The question here is which of 14 crystals that contain titanium has a longitudinal speed of sound of 5.67 km/s, within 0.10 km/s. We calculate the longitudinal speed of sound for one candidate at a time, using PBEsol in the unnamed code.

The table below lists the mean atomic mass of each candidate, which is already known.

```
candidate    structure  mean atomic mass (u)
Zr3Ti3SiGe2      P-62m                  65.6
Sr2TiNbO6       P4/mmm                  41.2
ScTi5            P-62m                  47.4
TiNbMo2           P2/m                  83.2
Mg2ZrTi3O10         Cm                  27.7
HfTi2TaN4         Pmm2                  63.9
TiTaAlW           P4mm                 109.9
TiSiO4            Cmmm                  23.3
Ba2TiRuO6        Fm-3m                  52.0
Zr2TiZn3N6        P31m                  42.5
TiAl            P4/mmm                  37.4
TiAl6W          P4/mmm                  49.2
Hf2TiNbN4        I-4m2                  69.2
Ti2SiGeO8         Immm                  27.0
```

In crystals that contain titanium, as earlier results show, the longitudinal speed of sound mostly decreases as the mean atomic mass becomes higher. This served as our guide in the search.

Our first candidate, Zr2TiZn3N6, gives a longitudinal speed of sound of 6.99 km/s.

Too high, so we move to a higher mean atomic mass. The candidate Zr3Ti3SiGe2 has 65.6 u and gives 6.41 km/s.

Since the value is too high, the next choice is TiNbMo2, with a higher mean atomic mass of 83.2 u. Its result is 5.71 km/s.

That matches the target of 5.67 km/s, and the search stops after three runs.